The goal is a mean nearest-neighbour distance of 1.9672 Å, with a tolerance of 0.0100 Å, among 14 crystals that contain oxygen. We work through them one by one with PBE calculations in the unnamed plane-wave code.

We start with the mean atomic mass, which is known for all of them.

| candidate | structure | mean atomic mass (u) |
|---|---|---|
| Ta2NbPO10 | Amm2 | 46.1 |
| BaRu2PbO6 | Imm2 | 64.3 |
| SnTeO5 | Pnma | 46.6 |
| BaLaCu2O6 | P4/mmm | 49.9 |
| SrSn2PbO6 | Pmm2 | 62.8 |
| SrTi2PbO6 | P4/mmm | 48.7 |
| NaLaRu2O6 | Fm-3m | 46.0 |
| ZrTiO4 | P4/nbm | 33.8 |
| La2MnSiO6 | P-1 | 45.7 |
| Ti11VO24 | Pmm2 | 26.7 |
| GdMnO3 | R-3c | 52.0 |
| MgZnSi2O6 | R3 | 24.2 |
| CdO | rock salt | 64.2 |
| Ta2NbAsO10 | Amm2 | 49.3 |

For crystals that contain oxygen, the mean atomic mass and the mean nearest-neighbour distance have mostly risen together in earlier results: a higher mean atomic mass, a larger mean nearest-neighbour distance. That tells us where to look next.

First we calculate CdO. The result is 2.3838 Å. Too high. We go to a lower mean atomic mass and take ZrTiO4, whose mean atomic mass is 33.8 u. That gives 1.9296 Å. The value is below the target, so we move to La2MnSiO6, with its higher mean atomic mass of 45.7 u. It gives 1.9687 Å. That is within the tolerance, so this crystal is the one we were looking for, found after three runs.